I have 14 crystals that contain aluminium to choose from and want one with a band gap of 3.235 eV, within 0.090 eV. The band gap is calculated with HSE06@PBE in GPAW, candidate by candidate. For the structures themselves I relied on a prior relaxation with PBE. For every candidate I already know the mean atomic mass, as the following table shows.

```json
[
  {"candidate": "Y3AlGa3InN8 (Pm)", "mean atomic mass (u)": 45.6},
  {"candidate": "AlInO3 (Imma)", "mean atomic mass (u)": 38.0},
  {"candidate": "AlB5P6 (Cm)", "mean atomic mass (u)": 22.2},
  {"candidate": "LaAlO3 (P3m1)", "mean atomic mass (u)": 42.8},
  {"candidate": "YAl2InN4 (Pmm2)", "mean atomic mass (u)": 39.2},
  {"candidate": "Al2O3 (I4/mmm)", "mean atomic mass (u)": 20.4},
  {"candidate": "AlGa5N6 (Cm)", "mean atomic mass (u)": 38.3},
  {"candidate": "AlInP2 (P-4m2)", "mean atomic mass (u)": 50.9},
  {"candidate": "AlGa4Sb2AsP2 (Cm)", "mean atomic mass (u)": 68.6},
  {"candidate": "LuAl2GaS6 (R3)", "mean atomic mass (u)": 49.1},
  {"candidate": "Al2SeS (Pmn2_1)", "mean atomic mass (u)": 41.2},
  {"candidate": "Al5Sb4As (I-4)", "mean atomic mass (u)": 69.7},
  {"candidate": "Al2InSb3 (Imm2)", "mean atomic mass (u)": 89.0},
  {"candidate": "YAlGa2N4 (Pm)", "mean atomic mass (u)": 38.9}
]
```

For crystals that contain aluminium, earlier results suggest that the band gap is mostly smaller where the mean atomic mass is higher. I let this guide the search.

1. I begin the search with LuAl2GaS6 and obtain a band gap of 2.633 eV.
2. To bring the value up, I go to a crystal with a lower mean atomic mass: YAl2InN4 (39.2 u). It gives 1.468 eV.
3. With YAl2InN4 the value moved the wrong way, which shows that the mean atomic mass is not the only thing that matters. The search goes on. To bring the value up, I go to a crystal with a lower mean atomic mass: Al2O3 (20.4 u). It gives 6.080 eV.
4. Fitting a straight line through the two latest results, I estimate a mean atomic mass of about 32.0 u. No remaining crystal is closer than AlInO3, with 38.0 u, which gives 3.179 eV.

This candidate is the one I wanted, found after four runs.